Which of 11 crystals that contain zinc has a density of 3.95 g/cm³ within 0.10 g/cm³? Candidates calculated in turn with MACE-MPA-0 using MACE.

Candidates with their known mean atomic mass:

\begin{tabular}{lr}
\hline
candidate & mean atomic mass (u) \\
\hline
Mg3Zn5O8 (Amm2) & 33.0 \\
MgZn3Se4 (Cm) & 67.0 \\
Ba2ZnTeO6 (Fm-3m) & 56.4 \\
ZnNiO2 (R-3m) & 39.0 \\
ZnPb2Se2S (Cm) & 111.6 \\
Ca3ZnO4 (R-3m) & 31.2 \\
Zn3Cd (Pmm2) & 77.1 \\
ZnCd2Se2S (I-4m2) & 80.0 \\
Li4Zn4As3P (P-43m) & 45.4 \\
Mg3ZnO4 (P-6m2) & 25.3 \\
BaZnSO (Cmcm) & 62.7 \\
\hline
\end{tabular}

The choice of candidates relies on earlier results for crystals that contain zinc, in which a higher mean atomic mass has mostly come with a higher density. Zn3Cd first. Result 7.52 g/cm³. Above target. The next candidate, Mg3ZnO4, has a lower mean atomic mass of 25.3 u and returns 3.69 g/cm³. From the last two results, linearly, target at mean atomic mass ≈ 28.8 u. Ca3ZnO4 comes closest with 31.2 u and gives 3.98 g/cm³. Accepted as the crystal looked for. Total: three runs.